Finding the share of In replaced by Ga at which ScIn3O6 (R3) reaches a target band gap

At which share of In replaced by Ga does the band gap of ScIn3O6 (R3) reach 5.007 eV, within 0.100 eV? We answer this with PBE0 calculations in VASP. Before these calculations, all structures had been relaxed with r2SCAN. The available settings are 0, 33.3, 66.7 and 100 %. Runs at any other setting are not possible.

At 66.7 %, the first run gives 5.213 eV.

This lies above the target. A second run at 0 % shows the direction. It gives 4.406 eV.

Since the target falls between the results at 0 % and 66.7 %, we go to 33.3 %. There we obtain 4.693 eV.

There is no setting between 33.3 % and 66.7 %. The target, 5.007 eV, falls between their results, but neither is close enough. The best we can do is 66.7 %, which gives 5.213 eV. If the value changed linearly between the two, it would reach the target at about 53 %.